Using the unnamed code with PBEsol, candidates from 12 crystals of space group Cc are calculated one by one until the refractive index matches 2.329 within 0.020. Before starting, look at the band gap of the candidates, which earlier calculations provide:

| candidate | band gap (eV) |
|---|---|
| Ga2S3 | 1.759 |
| GaInTeS2 | 1.599 |
| In2S3 | 1.532 |
| MgZnSeS | 2.211 |
| Ga2TeSeS | 1.708 |
| NaH3SeO5 | 3.811 |
| TiGeN2O | 2.594 |
| ZnBeCdTe3 | 1.544 |
| Ge2SiN4 | 2.564 |
| AlGaTeS2 | 1.935 |
| In2SeS2 | 1.390 |
| AlGaInN3 | 1.665 |

The choice is guided by earlier results for crystals of space group Cc, where a lower refractive index is mostly found together with a larger band gap.

1. We start with TiGeN2O. Its refractive index comes out as 2.220.
2. That is too low, so the next candidate should have a smaller band gap: MgZnSeS, with 2.211 eV. It gives 2.337.

Here the search ends, since this is the crystal we wanted.